The target is a band gap of 2.7 eV, within 0.1 eV. The candidates are 9 crystals that contain lanthanum. They are calculated one after the other with r2SCANh in VASP. Before these calculations, the structures had been relaxed with PBE.

The following table gives the mean atomic mass, known in advance, for all candidates:

| candidate | mean atomic mass (u) |
|---|---|
| La2LuAlO6 (Pm) | 57.58 |
| NaLaBiI (P4/mmm) | 124.44 |
| LaYAl2O6 (P-3m1) | 37.78 |
| LaScAlBiO6 (R3) | 51.58 |
| La2TiPbO6 (R-3) | 62.89 |
| La2HfPbO6 (R-3) | 75.95 |
| La2LuYO6 (Pm) | 63.77 |
| La2AlBiO6 (R-3) | 60.98 |
| La2LuScO6 (Pm) | 59.37 |

Earlier work on crystals that contain lanthanum links mean atomic mass to band gap. A higher mean atomic mass mostly comes with a smaller band gap. The choice of candidates follows this.

1. First comes La2LuScO6. The calculated band gap is 4.7 eV.
2. This is too high. The next candidate should have a higher mean atomic mass. La2HfPbO6, at 75.95 u, gives 3.5 eV.
3. Since the result is too high, the next choice is NaLaBiI, with a higher mean atomic mass of 124.44 u. The calculation gives 0.5 eV.

The search ends without a match. The results so far and the search rule place the wanted mean atomic mass between 75.95 u and 124.44 u. None of the untried candidates falls in that range. The closest result was 3.5 eV, for La2HfPbO6.